Which of 15 crystals of space group P3m1 reaches a formation energy of −0.21 eV/atom within 0.03 eV/atom? We answer this by calculating each candidate in turn with PBE+D3(BJ) in GPAW. The following table collects the volume per atom of the candidates, taken from earlier calculations.

```
candidate   volume per atom (Å³)
Al2GePbI2                 27.840
TiTeS                     21.619
NbMo3Se4S4                18.783
Ge3SnSeS7                 20.437
Cu2SbI                    25.649
Ti2Pt2Se7S                20.380
Ga3SbAs2                  25.019
AuSbI2Cl2                 29.413
NbTeS                     21.615
TaReSe2S2                 18.975
Al3Ga5Te8                 30.000
TaMoTeS3                  19.026
Re4Se3S5                  17.588
ZrTi2Se2S4                20.030
GaCuSb2Se5                22.315
```

Earlier work on crystals of space group P3m1 shows the formation energy mostly rising together with the volume per atom, so candidates with a larger volume per atom are expected to have a higher formation energy.

The search starts with GaCuSb2Se5 and yields −0.27 eV/atom.

Since the value lies below the target, we choose a larger volume per atom and calculate Ga3SbAs2 (25.019 Å³), which gives −0.22 eV/atom.

It is the crystal the search is after, so no further candidate is checked.